# Adjusting pressure to reach a set volume per atom in ZrZnAgC2 (I-4m2)

This search looked for the pressure that brought the volume per atom of ZrZnAgC2 (I-4m2) to 18.111 Å³, with a tolerance of 0.050 Å³, using PBEsol in GPAW. Calculations could be carried out only at 0, 1.5, 3 and 6 GPa.

A first calculation was made at 0 GPa. The result was 18.397 Å³. At this point the result was too high. It is known that pressure lowers the volume per atom. The search therefore moved to 1.5 GPa, which gave 18.136 Å³. This value was accepted as within the tolerance, which ended the search.